At which biaxial strain in the (0001) plane does the mean nearest-neighbour distance of GaInP2 (P3m1) reach 2.4553 Å, within 0.0020 Å? I answer this with r2SCAN calculations in VASP 6.6.1. Runs are available at -3, -1.5, 0, +1.5 and +3 % and at no other settings.

I start at +1.5 % and obtain 2.4421 Å. Result so far: too low. It is known that stretching a crystal usually moves its atoms apart, which points to +3 %. That run gives 2.4545 Å. That is within the tolerance, so the search ends here.